### Screening crystals of four elements for a desired shear modulus

The aim is to find, among 8 crystals of four elements, one with a shear modulus of 16.74 GPa within 4.00 GPa. Candidates are calculated one at a time with MACE-MPA-0+D3(BJ) in MACE 0.3.16. For each candidate, previous calculations provide the mean nearest-neighbour distance, as shown below.

| candidate | structure | mean nearest-neighbour distance (Å) |
|---|---|---|
| Mg2TiSnO6 | R3 | 1.9822 |
| Mg2Cd4Te5Se | Cm | 2.7371 |
| HfPtSe3S | Pm | 2.5024 |
| K3TaSb2O9 | P-3m1 | 2.1634 |
| SiGeSn2O8 | P-1 | 1.8615 |
| BaSrTi2O6 | Fm-3m | 2.1463 |
| BaSrAs4O12 | P2/m | 1.9437 |
| AlGa4InN6 | Cm | 1.9364 |

Within crystals of four elements, earlier data show that crystals with a larger mean nearest-neighbour distance mostly have a lower shear modulus. This is used to direct the search.

First, AlGa4InN6 is calculated, giving 95.43 GPa. Since the result is too high, HfPtSe3S is chosen next for its larger mean nearest-neighbour distance of 2.5024 Å. The result is 22.13 GPa. As the value is above the target, Mg2Cd4Te5Se is tried next, having a larger mean nearest-neighbour distance (2.7371 Å). It yields 11.22 GPa. Status: no match. Wanted mean nearest-neighbour distance: between 2.5024 Å and 2.7371 Å, as inferred from the results so far and the search rule. Untried candidates in that range: none. Closest result: HfPtSe3S, 22.13 GPa.